Using PBE in GPAW, we look for the share of Se replaced by S that brings the band gap of BiSb3Te2Se4 (single layer) to 1.070 eV, within 0.005 eV. Now, runs can be done at 0, 25, 50, 75 and 100 %, but not at any other setting.

First we try 0 %. That gives 0.818 eV. An extreme setting was tried first, and its value is too low. The search therefore moves to the remaining side, starting with 50 %, which yields 0.945 eV. Following a straight line through the last two results lands us near 99 %. Running at the closest setting, 100 %, we get 1.073 eV. That is close enough, and with three runs made the search is finished.